Finding the strain along [11-20] under uniaxial stress that gives MoP (WC type) a chosen volume per atom

In this part I wanted to find out at which strain along [11-20] under uniaxial stress the volume per atom of MoP (WC type) reaches 14.19 Å³, within 0.01 Å³. To answer this I ran calculations with MACE-MPA-0 in MACE 0.3.16. Runs were possible only at -3, -2, -1 and 0 %, so I had to choose from these values.

The first calculation was at -2 %, and the result was 14.04 Å³. The value so far was too low. Since stretching a crystal usually gives it more volume, I moved to 0 %, which gave 14.19 Å³. Because this result is within the tolerance of the target, I did not need any further runs.